Using PET-MAD-S 1.6 in UPET, we calculate the change in volume per atom of candidates from a set of 15 silver-doped crystals, one at a time, until one lies within 0.06 % of 0.40 %.

Here are the distances to the site's neighbours of the candidates, all from earlier calculations.

```
candidate,crystal structure,defect,mean distance to neighbours (Å)
Sr2Cu3O5,Cmmm,"Ag-doped, cell of 40 atoms",2.1410
SrTiO3,cubic perovskite,"Ag-doped, cell of 40 atoms",2.8000
GaCd2CuS4,I-42m,"Ag-doped, cell of 40 atoms",2.5510
V,bcc,"Ag-doped, cell of 54 atoms",2.6791
Au,bcc,"Ag-doped, cell of 32 atoms",2.8506
Mo,bcc,"Ag-doped, cell of 32 atoms",2.7911
NbN,WC type,"Ag-doped, cell of 54 atoms",2.3792
VMn,CsCl type,"Ag-doped, cell of 32 atoms",2.5683
Co2CuS4,spinel,"Ag-doped, cell of 28 atoms",2.3909
CuAuSn2,R3,"Ag-doped, cell of 24 atoms",2.7949
TaCo2Ir,P4/mmm,"Ag-doped, cell of 32 atoms",2.6602
AlGaAu,R-3m,"Ag-doped, cell of 24 atoms",2.6394
YCu,CsCl type,"Ag-doped, cell of 32 atoms",3.0636
Cu2ZnSnS4,I-42m,"Ag-doped, cell of 40 atoms",2.5045
Mg5Zn,P2/m,"Ag-doped, cell of 24 atoms",3.0503
```

We can use a trend from earlier results here. For silver-doped crystals, those with a larger distance to the site's neighbours mostly have a smaller change in volume per atom.

We start with Ag-doped GaCd2CuS4, which gives 1.42 %. We are above the target. The next crystal, Ag-doped Au, has a larger distance to the site's neighbours (2.8506 Å) and gives 0.02 %. From a straight line through the last two results, the target should sit at a distance to the site's neighbours of about 2.7693 Å. Ag-doped Mo, with 2.7911 Å, is the nearest remaining candidate and gives -0.01 %. The result for Ag-doped Mo breaks the rule of thumb, a reminder that the distance to the site's neighbours is not the only factor. The search continues. Since the result is too low, the next candidate should have a smaller distance to the site's neighbours. We take Ag-doped TaCo2Ir (2.6602 Å) and get 0.40 %. That matches the target within the tolerance, and the search ends with this crystal.